The aim is to find, among 10 crystals of the CsCl type, a crystal whose Young's modulus is 248.4 GPa within 9.0 GPa. We calculate one candidate after another, using PBE in VASP.

From earlier calculations, the volume per atom of each candidate is already known, and the table below lists these values.

```
candidate,volume per atom (Å³)
HfRu,17.027
GaRu,13.893
BaZn,34.364
ScAl,19.336
ScRu,16.588
AuPd,16.672
SrCd,33.749
MnFe,11.102
BaHg,37.126
TiCo,13.245
```

Earlier results for crystals of the CsCl type show that those with a larger volume per atom mostly have a lower Young's modulus, and we use this to guide the choice. For the first candidate, GaRu, the calculation gives 239.2 GPa. That is too low, so next comes a crystal with a smaller volume per atom: TiCo, whose volume per atom is 13.245 Å³. It gives 177.4 GPa. With TiCo, the result went away from the target, contrary to the rule of thumb. Clearly the volume per atom is not the whole story, but we continue. To bring the result up, we choose MnFe, whose volume per atom is smaller at 11.102 Å³. The calculation gives 253.3 GPa. The value agrees with the target within the tolerance, and the search is complete after three runs.